For NaBiS2 (P4/mmm), we searched for the pressure yielding a volume per atom of 22.49 Å³ within 0.06 Å³, with each run calculated at the r2SCAN level in GPAW 26.7.0. Runs can be carried out only at 0, 1, 2, 3 and 4 GPa, with no intermediate settings.

Starting at 0 GPa, we obtain 22.85 Å³. It is known that pressure lowers the volume per atom. As the value reached so far is too high, the search moves to the side this points to, where 1 GPa gives 22.49 Å³. With this result inside the tolerance, the search stops, having taken two runs in total.